Which of these 11 crystals that contain mercury has an effective electron mass of 0.275 mₑ, within 0.004 mₑ? We calculate the effective electron mass one candidate at a time, using r2SCAN in the unnamed code. Band gap for each candidate, known from earlier calculations:

| candidate | structure | band gap (eV) |
|---|---|---|
| Mg4CdHg5Te10 | C2 | 0.840 |
| Mg5Hg2Te6Se | Imm2 | 1.628 |
| Li2HgSiSe4 | Aem2 | 2.112 |
| Zn3HgTeS3 | Cm | 0.429 |
| Zn2HgTe3 | P1 | 0.501 |
| Mg4Cd5HgTe10 | C222 | 1.571 |
| ZnHgSe2 | Pmn2_1 | 0.339 |
| MgHgTe2 | P3m1 | 0.617 |
| Zn3HgSeS3 | R3m | 1.464 |
| ZnCd4HgSe5S | P1 | 0.895 |
| Cd3HgTeS3 | Cm | 0.489 |

The choice follows a trend seen in earlier results. For crystals that contain mercury, those with a larger band gap mostly have a larger effective electron mass.

Run 1 is Cd3HgTeS3. The effective electron mass comes out at 0.096 mₑ. Below target. Next candidate: Li2HgSiSe4, whose band gap is larger at 2.112 eV. Result: 0.276 mₑ. This crystal fits the target 0.275 mₑ. The search ends here, after two runs.